Task: among 14 crystals of space group P4mm, find one with a formation energy of -0.66 eV/atom, within 0.03 eV/atom. The formation energy is calculated one candidate at a time with PBEsol in the unnamed code. The mean nearest-neighbour distance of every candidate is known from earlier calculations and listed below.

| candidate | mean nearest-neighbour distance (Å) |
|---|---|
| NbCuPtRu | 2.637 |
| ScFeBC | 1.833 |
| Fe5Co2Ni2Pt | 2.462 |
| Nb2Cr2CN | 2.040 |
| Ag3Ir3Sb2 | 2.781 |
| Ti2Mo2SiGe | 2.562 |
| TaAlCoIr | 2.543 |
| TiWGe2 | 2.667 |
| TiAlCuAg | 2.633 |
| Ti2Al5Cu2Rh5 | 2.572 |
| NbWSi3Ge | 2.634 |
| PtRhIr2 | 2.681 |
| PdRu5Si5Ge | 2.419 |
| ZrGeO3 | 2.045 |

Earlier results for crystals of space group P4mm show that a larger mean nearest-neighbour distance mostly goes with a higher formation energy. This guides the choice.

First up: TiAlCuAg. Result: -0.17 eV/atom.

Above target, so PdRu5Si5Ge is chosen for its smaller mean nearest-neighbour distance of 2.419 Å. It yields -0.44 eV/atom.

The last result is above the target, so the search moves to a smaller mean nearest-neighbour distance. Nb2Cr2CN, with 2.040 Å, gives -0.64 eV/atom.

The search ends here, after three runs. This crystal is the one sought.